The biaxial strain in the (010) plane is sought at which the density of MnB (Cmcm) reaches 6.65 g/cm³, within 0.02 g/cm³. This is answered by calculations with PET-OMat-S in UPET. Runs are possible only at -1.6, -0.8, 0, +0.8 and +1.6 %.

First, 0 % is tried. It gives 6.56 g/cm³. The present value is too low. The side to search is set by a known relation: stretching a crystal usually lowers its density. Accordingly −0.8 % is used. It yields 6.64 g/cm³. The result is close enough to 6.65 g/cm³, and the search is complete.